## Finding the biaxial strain in the (001) plane that gives Pd5PtGe3 (Amm2) a chosen volume per atom

Calculations with PBEsol in VASP locate the biaxial strain in the (001) plane at which the volume per atom of Pd5PtGe3 (Amm2) comes to 14.713 Å³, accepting a deviation of 0.030 Å³. We compute this quantity only at -3, -1.5, 0, +1.5 and +3 %.

A first calculation at 0 % gives 14.845 Å³. The value so far is too high. Since stretching a crystal usually gives it more volume, the next run uses -3 %, which gives 14.618 Å³.

A straight line through the last two runs reaches the target at about -1.7 %. The nearest available setting, -1.5 %, gives 14.715 Å³. The result meets the tolerance, and no further runs are needed.